For Si5Ge3Sn2 (R3m), the density should reach 4.197 g/cm³, within 0.006 g/cm³. The task is to find the strain along [0001] under uniaxial stress at which this happens. Each run is a PET-MAD-S 1.6 calculation in UPET 0.3.1. We were limited to runs at -2.4, -1.2, 0, +1.2 and +2.4 %.

A first run is made at +1.2 %. It gives 4.138 g/cm³. So far the result is too low. Since stretching a crystal usually lowers its density, the next setting should be -1.2 %. The run with -1.2 % gives 4.196 g/cm³. The result matches 4.197 g/cm³ within the tolerance. So the search stops after two runs.